**Screening crystals that contain caesium by minimum direct gap**

Which of these 10 crystals that contain caesium has a minimum direct gap of 3.574 eV, give or take 0.100 eV? We work through them one by one with r2SCAN runs in the unnamed code. Structures come from an earlier relaxation with PBE. The mean atomic mass of each candidate is already known:

| candidate | mean atomic mass (u) |
|---|---|
| CsK5S6 (Amm2) | 43 |
| Cs3La3Si2I4 (Cc) | 115 |
| CsGaBrF2 (Imm2) | 64 |
| Cs5LiS6 (Amm2) | 72 |
| Cs2SnI3Br3 (Fmm2) | 112 |
| Cs4TaBiCl12 (R-3m) | 75 |
| Cs4NbBiCl12 (R-3m) | 70 |
| CsAlBrF2 (Imm2) | 56 |
| CsInBrF2 (Imm2) | 73 |
| Cs2SnCl6 (Fm-3m) | 66 |

For crystals that contain caesium, past results show mean atomic mass and minimum direct gap mostly moving in opposite directions: a higher mean atomic mass, a smaller minimum direct gap. That steers the search. The first run is Cs2SnCl6, giving 3.120 eV. That falls short. Trying a lower mean atomic mass with CsGaBrF2 (64 u) gives 3.637 eV. This is the crystal we were looking for, found after two runs.